The aim here is to find the biaxial strain in the (100) plane at which NbAlB4 (Pmmm) has a volume per atom of 8.71 Å³, give or take 0.03 Å³, using calculations with PET-MAD-S 1.6 in UPET 0.3.1. The choice is limited, as the calculations can be carried out only at -1.2, 0, +1.2 and +2.4 %.

The opening run is made at +2.4 % and returns 9.27 Å³. So far the value is too high. Since stretching a crystal usually gives it more volume, the next setting to try is +1.2 %, which gives 9.08 Å³. If the last two results are joined by a straight line, the target lies at about -1.1 %. The nearest setting available, -1.2 %, gives 8.71 Å³. Close enough to the target of 8.71 Å³, that result ends the search.